This exercise finds the pressure giving Fe2NiSi (F-43m) a net spin moment per atom of 1.073 μB, within 0.004 μB. All runs are PBEsol calculations in GPAW 26.7.0. The calculations can be set up for the following settings and no others: 0, 5, 10, 15 and 20 GPa.

The search begins at 0 GPa, with a result of 1.136 μB.

The first result, taken at an end of the range, was too high. This leaves only one direction open. Running with 10 GPa gives 1.083 μB.

The last step went the right way but not far enough. The next run, at 20 GPa, gives 1.041 μB.

The target is bracketed by 10 GPa and 20 GPa. A run at 15 GPa gives 1.061 μB.

No available setting meets the target of 1.073 μB. It lies between the results for the neighbouring settings 10 GPa and 15 GPa, but both miss the tolerance. The best of the two is 10 GPa, which gives 1.083 μB. Linear interpolation places the target near 12.3 GPa.